**Search over strain along [100] under uniaxial stress for a target mean nearest-neighbour distance in SiGe2Pb (Pmm2)**

Objective: a mean nearest-neighbour distance of 2.5595 Å ± 0.0010 Å for SiGe2Pb (Pmm2), reached by adjusting the strain along [100] under uniaxial stress. Method: PBE, run in VASP. No settings other than 0, +1.5, +3 and +4.5 % can be run.

A first run at +3 % gives a value of 2.5679 Å. The result so far is too high, and stretching a crystal usually moves its atoms apart. On that basis the search continues with +1.5 %, which returns 2.5590 Å.

This agrees with the target within tolerance, which ends the search. An interpolation between the runs places exactly 2.5595 Å at about +1.58 %.